The question is at which biaxial strain in the (0001) plane the minimum direct gap of GaAlP2 (P3m1) reaches 2.26 eV, within 0.04 eV. I answer it with G0W0@LDA calculations in ABINIT 10.8.3. Before these calculations, all structures had been relaxed with PBEsol. I can run the calculation at -2, -1, 0, +1 and +2 % and at no other setting.

The first run, at 0 %, gives 2.45 eV.

This is above the target, but one run alone does not show the trend. The second run, at +1 %, gives 2.28 eV. This is close enough to the target of 2.26 eV, and the search ends after two runs.